Goal: find, among 9 films that contain manganese, a crystal whose net spin moment per atom is within 0.05 μB of 1.91 μB. The net spin moment per atom of each candidate is calculated separately with PW91 in FLEUR. Lattice parameters and atomic positions were fixed at the values from a PBE relaxation. Earlier calculations give the density of states near the Fermi level of each candidate, listed below.

```
candidate         crystal structure                     film  DOS within 0.2 eV of the Fermi level (states/eV per atom)
MnNi(110)                    P4/mmm                   10.4 Å                                                        0.6
MnP(001)                          –    9 Å, P at the surface                                                        0.6
MnInNi2(110)                Heusler                    4.3 Å                                                        0.7
Mn2Fe4Ni3(10-10)                  –  10 Å, Mn at the surface                                                        1.1
Mn3Fe3Pt2(111)                    –   9 Å, Mn at the surface                                                        1.1
MnZnPd2(110)                   Pmmm                    9.0 Å                                                        0.4
LaMn2Se3(001)                     –   9 Å, Mn at the surface                                                        0.5
Mn2Fe3Ni5(110)                    –   9 Å, Mn at the surface                                                        0.8
Mn3P2Te(001)                      –   9 Å, Te at the surface                                                        0.6
```

Earlier results for films that contain manganese show that those with a higher density of states near the Fermi level mostly have a larger net spin moment per atom. This guides the choice of candidates.

1. The first candidate is MnInNi2(110), with a net spin moment per atom of 1.14 μB.
2. The result falls short of the target. Moving to a higher density of states near the Fermi level, we take Mn2Fe4Ni3(10-10) (1.1 states/eV per atom), which gives 2.26 μB.
3. Since the value is above the target, the next candidate has a lower density of states near the Fermi level: Mn2Fe3Ni5(110) at 0.8 states/eV per atom, giving 1.88 μB.

This value matches the target of 1.91 μB within the tolerance, so the search ends with this crystal.